Electron affinity screening of films that contain selenium against a target value

Using GPAW 26.7.0 with HSE06@PBE, the electron affinity is calculated for candidates from 15 films that contain selenium, one at a time, until one reaches 3.75 eV within 0.10 eV. Structural relaxation was carried out separately, with PBEsol, before the present calculations were run.

The candidates and their band gap, as obtained in earlier calculations, are tabulated below.

\begin{tabular}{lrrr}
\hline
candidate & crystal structure & film & band gap (eV) \\
\hline
LiInSe2(110) & I-42d & 6.3 Å & 2.741 \\
SnPbSe2(110) & – & 9 Å, Sn at the surface & 1.345 \\
RuSe2(001) & Pa-3 & 8.9 Å & 1.368 \\
NaSbTeSe(11-20) & R3m & 4.2 Å & 2.251 \\
Nb2SeCO2(100) & P2\_1 & 10.9 Å & 1.569 \\
MgSe(11-20) & wurtzite & 8.4 Å & 3.789 \\
CaSeO4(001) & I4\_1/a & 11.6 Å & 5.504 \\
Ge4Te2SeS(010) & Cm & 4.0 Å & 1.103 \\
CaSe(001) & rock salt & 8.8 Å & 3.337 \\
Hf2SeO3(100) & – & 10 Å, Se at the surface & 1.734 \\
RbBSe3(010) & P2\_1/c & 18.4 Å & 2.564 \\
Zn3Te2Se(11-20) & P3m1 & 4.2 Å & 3.265 \\
CsInSe3(010) & P2\_1/c & 11.8 Å & 2.561 \\
BiSbSe3(100) & Pnma & 5.8 Å & 1.393 \\
LaBiSe2O(101) & P4/nmm & 7.9 Å & 0.830 \\
\hline
\end{tabular}

Among films that contain selenium, a larger band gap has mostly gone with a smaller electron affinity in earlier results. This trend is used to choose which candidate to try.

The first candidate is CaSe(001), whose electron affinity comes out at 1.99 eV. The result lies below the target. The next choice, Ge4Te2SeS(010), has a smaller band gap of 1.103 eV and gives 3.71 eV. This meets the target of 3.75 eV to within tolerance, and the search among the crystals ends.